An effective electron mass of 0.348 mₑ, within 0.004 mₑ, was sought among 8 crystals of two elements by calculating one candidate at a time with LDA (VWN) in FLEUR. Before the present calculations, all structures had been relaxed using PBEsol. The following table gives the minimum direct gap of the candidates, taken from earlier calculations.

| candidate | structure | minimum direct gap (eV) |
|---|---|---|
| HfO2 | I4_1/amd | 4.5 |
| K2O | rutile | 0.6 |
| BAs | zinc blende | 3.3 |
| CsF | rock salt | 5.5 |
| AlP | zinc blende | 3.0 |
| CdF2 | fluorite | 3.3 |
| SrS | rock salt | 2.7 |
| ZnO | zinc blende | 0.6 |

For crystals of two elements, earlier results indicate that the effective electron mass is mostly larger where the minimum direct gap is larger. This was taken into account when the candidates were chosen.

The first candidate is SrS, whose effective electron mass was calculated as 0.396 mₑ.

Too high a result led to the choice of a crystal with a smaller minimum direct gap, namely K2O (0.6 eV), which yielded 0.346 mₑ.

The search was accordingly concluded, this crystal being the one that was looked for.